**Finding the strain along [110] under uniaxial stress that gives Ba3HfSn2O9 (P4/mmm) a chosen transverse strain**

Calculations with PBEsol in VASP 6.6.1 are used to find the strain along [110] under uniaxial stress at which the transverse strain of Ba3HfSn2O9 (P4/mmm) comes to 0.26 %, within 0.02 %. Calculations can be run only at the settings -1, -0.5, +0.5 and +1 %, so the answer has to be taken from among these values.

Starting at -0.5 %, the calculation gives 0.12 %.

Here the value is too low, and a crystal that is stretched in one direction usually shrinks across it. This points to -1 % as the next setting, which yields 0.25 %. This is close enough to the target to fall within the tolerance, and the search finishes with two runs.